### Adjusting share of Rb replaced by Cs in RbF (rock salt) until the density matches the target

Goal: a density of 4.36 g/cm³ for RbF (rock salt), within 0.04 g/cm³, by tuning the share of Rb replaced by Cs. Calculations: r2SCAN in the unnamed plane-wave code. Runs are possible at 0, 25, 50, 75 and 100 % and at no other setting.

I started at 100 % and got 4.64 g/cm³. My starting point was already at the end of the range, and the result there was too high. That leaves only one direction to go, so the next run was 50 %, which gave 4.26 g/cm³. I picked 75 %, between 50 % and 100 %, because the target lies between their results. It gives 4.45 g/cm³. I have to stop without a match. The target of 4.36 g/cm³ falls between the results for 50 % and 75 %, and no setting lies between those two. Neither result is close enough. 75 % comes nearest, at 4.45 g/cm³. Interpolating linearly, the target would be reached at about 63 %.